We require the biaxial strain in the (001) plane that brings the volume per atom of Sr2ZrHfO6 (I4/m) to 13.952 Å³ (tolerance 0.020 Å³). Runs were made with the unnamed plane-wave code at the r2SCAN level. Only the settings -0.8, 0, +0.8 and +1.6 % are available for calculation.

At 0 % the result is 13.797 Å³. Because stretching a crystal usually gives it more volume, a value that is too low points towards +1.6 %. That setting is run next and yields 14.131 Å³. A straight line through the last two runs suggests +0.74 %. The nearest setting that can be used is +0.8 %, giving 13.963 Å³. That lies within tolerance, and no further runs are needed.